## Crystals of space group Cmcm with a desired bulk modulus

This search identifies, among 16 crystals of space group Cmcm, a crystal whose bulk modulus equals 41.51 GPa within 6.00 GPa, calculating one candidate at a time (PBEsol, Quantum ESPRESSO 7.5). Earlier calculations give the volume per atom of each candidate:

```
candidate  volume per atom (Å³)
Mg2Cd                     20.92
BaSi                      30.16
YGa                       23.07
CsLiO                     25.06
VGaO4                     11.49
CaSi                      23.00
MgSO4                     11.13
CsAg2I3                   38.42
TlCl                      28.89
BaPb                      39.96
ZrPt                      18.64
VAlO4                     10.79
VInO4                     13.50
HfPt                      18.22
BaGe                      31.73
ScVO4                     12.90
```

Earlier results show that crystals of space group Cmcm with a larger volume per atom mostly have a lower bulk modulus. The selection follows this trend.

The first candidate, CsAg2I3, gives 11.57 GPa. Since the value lies below the target, we turn to BaGe, whose volume per atom is smaller at 31.73 Å³. It gives 33.40 GPa. Linear estimation suggests a volume per atom of about 29.24 Å³. Among those left, TlCl (28.89 Å³) is closest, with a result of 21.09 GPa. Contrary to the rule of thumb, TlCl moved the result away from the target. The volume per atom alone does not decide, and the search goes on. To raise the result, the next candidate has a smaller volume per atom: CsLiO at 25.06 Å³, yielding 21.42 GPa. This is too low, so a crystal with a smaller volume per atom follows: Mg2Cd (20.92 Å³), giving 45.38 GPa. The search stops here: this is the crystal sought.